# Setting share of Bi replaced by Sb for a target density in BiI3 (R-3)

This entry seeks the share of Bi replaced by Sb at which BiI3 (R-3) has a density of 5.183 g/cm³. A deviation of 0.030 g/cm³ is accepted. The runs use PBE+D3(BJ) in VASP. Runs are available only at the following settings: 0, 25, 50, 75 and 100 %.

The first run, at 25 %, gives 5.652 g/cm³. The target is lower. With one run only, the way to go is unclear. The next run is at 50 %. It gives 5.492 g/cm³. A linear estimate from the last two runs puts the target near 98 %. The run is made at 100 %, the closest setting. The result is 5.168 g/cm³. This is close enough to the target. No further runs are needed.